The task is to identify, from 16 crystals that contain tin, a crystal whose shear modulus equals 25.86 GPa within 3.00 GPa. I proceed candidate by candidate, calculating the shear modulus with PBEsol in GPAW.

I begin with the volume per atom of the candidates, known from earlier calculations and given in the table below.

```
candidate	volume per atom (Å³)
ScSnSe2I (I-4m2)	32.4
Mg2HfSnO6 (R3)	11.4
Be2SiSnAs4 (I-4)	20.4
Ge2SnO6 (C2)	14.7
MgNi2Sn (Heusler)	14.1
Si10GeSn (Pm)	21.3
Si5Sn (Imm2)	22.1
Mg4ZrSnO8 (F-43m)	11.4
SiSn (P-3m1)	26.4
NaSn2AsBr2 (P-6m2)	27.5
SnO2 (rutile)	12.1
SrSnO3 (cubic perovskite)	13.3
ZnCdSn2As4 (I-4)	26.4
Al3Sn (Cmmm)	19.2
CdSn2Se2S (P3m1)	24.0
Sn2PbTe2Se (P3m1)	30.0
```

For crystals that contain tin, previous results indicate that the shear modulus is mostly lower when the volume per atom is larger. This tells me which candidate to take next.

I began with Si10GeSn, for which the shear modulus comes out as 55.04 GPa.

Since the value exceeds the target, the next candidate should have a larger volume per atom. I chose NaSn2AsBr2 (27.5 Å³) and obtained 13.58 GPa.

As the value is too low, I went on to CdSn2Se2S, whose volume per atom of 24.0 Å³ is smaller. The calculation gives 24.99 GPa.

With this, I have found the crystal sought. The search took three runs.